## Finding the pressure that gives GeO2 (rutile) a chosen lattice parameter c

What pressure gives GeO2 (rutile) a lattice parameter c of 2.874 Å, within 0.001 Å? Rigid-ion Morse calculations in LAMMPS provide the answer. The choice is limited to 0, 2.5, 5, 7.5 and 10 GPa, since runs are possible only there.

The first run, at 0 GPa, gives 2.880 Å. 2.5 GPa comes next and gives 2.874 Å. It was chosen because the value so far is too high and pressure usually shortens the lattice parameters. The search therefore ends, since the result is within the tolerance.